## Finding a crystal with a target shear modulus among crystals of the Cu3Au type that contain platinum

Among 13 crystals of the Cu3Au type that contain platinum, we look for one whose shear modulus comes to 62.68 GPa, with a tolerance of 2.00 GPa. We compute the shear modulus candidate by candidate, using PBEsol in GPAW 26.7.0.

Earlier calculations give the formation energy of each candidate, as listed below.

```
candidate	formation energy (eV/atom)
ScPt3	-1.056
Ni3Pt	-0.058
ZnPt3	-0.317
CdPt3	-0.184
YPt3	-0.993
Cu3Pt	-0.129
InPt3	-0.380
PdPt3	-0.022
GaPt3	-0.466
AuPt3	0.066
Pd3Pt	-0.018
TiPt3	-0.870
Pt3Sn	-0.411
```

Earlier results for crystals of the Cu3Au type that contain platinum show that those with a higher formation energy mostly have a lower shear modulus. I use this to guide the choice.

1. The first candidate is InPt3, and its shear modulus is 74.15 GPa.
2. This is above the target, so we pick a crystal with a higher formation energy next: CdPt3, with a formation energy of -0.184 eV/atom. It gives 61.66 GPa.

The search stops here, after two runs, because this crystal meets the target closely enough.